To find the share of Sb replaced by As giving AlGa2InSb4 (Cm) a formation energy of -0.1047 eV/atom (tolerance 0.0070 eV/atom), a series of PET-OMAD-S calculations was carried out in UPET. The settings open to calculation are limited to 0, 25, 50, 75 and 100 %.

Starting at 50 %, the result is -0.1825 eV/atom. This is too low, and a single run does not show which way to move, so a second run is made at 100 %. It gives -0.2989 eV/atom.

On a linear estimate from the two latest runs, the target lies near 17 %. The nearest setting is 25 %, giving -0.1186 eV/atom. The change was in the right direction but insufficient. At 0 %, further along, the result is -0.1002 eV/atom. This lies within the tolerance, so the search ends here.